## Selecting a crystal with a set density of states near the Fermi level from crystals that contain tin

Task: find which of 13 crystals that contain tin has a density of states near the Fermi level of 0.39 states/eV per atom, within 0.02 states/eV per atom. The density of states near the Fermi level is calculated for one candidate at a time with rev-vdW-DF2 in Quantum ESPRESSO. The following mean nearest-neighbour distances come from earlier calculations on the candidates.

```
candidate,structure,mean nearest-neighbour distance (Å)
Ti2Ge2SnC,P3m1,2.325
MgGe2SnTe5,P3m1,2.926
CdGe2SnO5,P3m1,2.114
SnB4C2,R3m,1.760
GeSn2C3,P3m1,1.984
Sn3Te2Se4,P-3m1,2.828
GeSn4C3,Pmm2,2.250
WSn2Se3S3,P3m1,2.590
GeSnBr2O2,P4mm,2.460
Ge2SnPbTe5,P3m1,2.967
SnPbSbF,Amm2,2.871
WSnTe3Se,P3m1,2.826
Si3GeSnC3,P3m1,2.010
```

The choice is guided by earlier results for crystals that contain tin: a larger mean nearest-neighbour distance there mostly comes with a higher density of states near the Fermi level. Starting with GeSn4C3, the result is 0.22 states/eV per atom. Since the value is too low, the next candidate is WSn2Se3S3, whose mean nearest-neighbour distance is larger (2.590 Å). Result: 0.22 states/eV per atom. The result lies below the target, so the search moves to a larger mean nearest-neighbour distance. Ge2SnPbTe5, at 2.967 Å, gives 0.52 states/eV per atom. From a straight line through the last two runs, the target lies near a mean nearest-neighbour distance of 2.804 Å. WSnTe3Se (2.826 Å) is nearest among the rest and gives 0.39 states/eV per atom. The search stops here, since this crystal matches 0.39 states/eV per atom.